**Finding the strain along [010] under uniaxial stress that gives Si5Ge3 (Amm2) a chosen mean nearest-neighbour distance**

In this example we want to find the strain along [010] under uniaxial stress at which the mean nearest-neighbour distance of Si5Ge3 (Amm2) comes to 2.358 Å, within 0.001 Å. We answer this with calculations using LDA in GPAW 26.7.0. Only -2.4, -1.6, -0.8 and 0 % are available as settings for the runs, and any answer must be chosen from among them.

Our first calculation, at 0 %, yields 2.363 Å. Because the current value is too high, we need to push it the other way. Here a basic physical fact helps: stretching a crystal usually moves its atoms apart. Following it, we choose -0.8 % and obtain 2.358 Å. That result is close enough to the target, 2.358 Å, and the search ends after two runs.